# Tuning the formation energy of K3Ta3B2O12 (P-62m) by varying the share of Ta replaced by Nb

The aim of this part was to find the share of Ta replaced by Nb at which the formation energy of K3Ta3B2O12 (P-62m) reached -2.706 eV/atom, within 0.005 eV/atom. To answer this, calculations were run with PBEsol in Quantum ESPRESSO. Calculations could be done only for the settings 0, 33.3, 66.7 and 100 %, and no values between or beyond these were available.

I started at 33.3 %, which gave -2.673 eV/atom.

The value was above the target. Since one run could not show the direction, a second run was made at 0 %, which gave -2.708 eV/atom. As this was close enough to -2.706 eV/atom, the search was finished.